Task: among 10 crystals of three elements, find one whose mean nearest-neighbour distance is 2.67 Å, within 0.03 Å. Candidates are computed one after another. We use PBE+D3(BJ) in VASP.

The mean atomic mass is known for all candidates. The table gives it.

```
candidate	mean atomic mass (u)
W3MoTe8 (Pmm2)	139
ZnSnO2 (I4mm)	54
ZnCdO2 (P4/mmm)	52
CuBiS2 (Pnma)	84
ScB7P8 (P-6m2)	23
ZnAl2S4 (R3m)	35
In4Se3S (P-3m1)	91
AlB7As8 (P-6m2)	44
TaReSe4 (P-6m2)	114
Sn3SeS5 (Cm)	66
```

We limit the rule to crystals of three elements. For these, earlier results show that a higher mean atomic mass mostly means a larger mean nearest-neighbour distance. The next candidate is chosen accordingly. First candidate: ZnAl2S4, with a mean nearest-neighbour distance of 2.29 Å. The value is too low. We choose CuBiS2, whose mean atomic mass is higher, at 84 u. It returns 2.36 Å. The result lies below the target. So we move to a higher mean atomic mass. TaReSe4, with 114 u, gives 2.55 Å. The linear estimate from the last two results is a mean atomic mass of about 133 u. The closest remaining candidate is W3MoTe8, with 139 u. Its result is 2.72 Å. Final step: no candidate qualifies. The results so far call for a mean atomic mass between 114 u and 139 u. The search rule points to the same range. None of the candidates not yet tried lies there. Of all four runs, the closest result was 2.72 Å, for W3MoTe8.